# Dependence of the density of Hf2AlNi2 (P4/mbm) on biaxial strain in the (001) plane

Calculations with PET-MAD-S 1.6 in UPET 0.3.1 are used to find the biaxial strain in the (001) plane that gives Hf2AlNi2 (P4/mbm) a density of 10.62 g/cm³, with a tolerance of 0.01 g/cm³. Runs are available at -0.8, 0, +0.8 and +1.6 % and at no intermediate or further settings.

At 0 %, the first calculation gives 10.54 g/cm³. So far the result is too low. From physics, stretching a crystal usually lowers its density. Accordingly, -0.8 % was run next, and it gave 10.62 g/cm³. This is within the tolerance, so the search ends after two runs.